At which share of Zr replaced by Sc does ZrB2 (P6/mmm) have a mean nearest-neighbour distance of 2.0577 Å? A deviation of up to 0.0008 Å is accepted. The search uses PBEsol calculations run in VASP 6.6.1. Runs are possible only at the following settings: 0, 33.3, 66.7 and 100 %.

The search starts at 33.3 %. The result is 2.0465 Å.

The value is too low. A single run cannot show the direction. So a second run is made at 0 %, giving 2.0577 Å. This value is within the tolerance around the target of 2.0577 Å. The search is complete after two runs.